### Pressure as a control parameter for the volume per atom of Hf2WSiC4 (P3m1)

The pressure at which the volume per atom of Hf2WSiC4 (P3m1) reaches 13.565 Å³, within 0.020 Å³, was determined from r2SCAN calculations performed with VASP 6.6.1. Only the settings 0, 2, 4 and 6 GPa could be sampled in the calculations.

A first run at 0 GPa gave 13.708 Å³. The value obtained so far was too high. Since pressure lowers the volume per atom, the search moved to 2 GPa, which gave 13.565 Å³. This result agrees with the target within the tolerance, so that no further runs were required.